### Tuning the volume per atom of La2NiO4 (I4/mmm) by biaxial strain in the (001) plane

The goal is a volume per atom of 13.795 Å³ for La2NiO4 (I4/mmm), within 0.030 Å³. The setting varied is the biaxial strain in the (001) plane. Calculations use MACE-MPA-0 in MACE 0.3.16. The available settings are limited to -1, 0, +1 and +2 %.

The search starts at 0 %. The result is 13.579 Å³. The current value is too low. It is known that stretching a crystal usually gives it more volume. The search therefore moves to +1 %, which gives 13.732 Å³.

The change moved the value toward the target without reaching it. The next run continues in the same direction, at +2 %. It gives 13.894 Å³. The search ends without a match. The settings +1 % and +2 % are adjacent, and their results bracket the target of 13.795 Å³. Neither is close enough. The nearest result is 13.732 Å³, from +1 %. Interpolating linearly between them gives about +1.4 %.